Finding the biaxial strain in the (0001) plane at which Ba2CuO2F (R-3m) reaches a target minimum direct gap

Here the task is to tune the biaxial strain in the (0001) plane until the minimum direct gap of Ba2CuO2F (R-3m) is 2.14 eV, within 0.01 eV. The runs are done with PBEsol in the unnamed plane-wave code. The available runs cover -1, 0, +1 and +2 %, and no other settings.

Starting at 0 %, we obtain 2.25 eV.

That is too high. One run does not show which way to go, so the second run is at +1 %. It gives 2.19 eV.

A linear estimate based on the last two runs points to about +1.8 %. We take the nearest available setting, +2 %, which gives 2.14 eV.

That meets the target of 2.14 eV within the tolerance, and the search ends.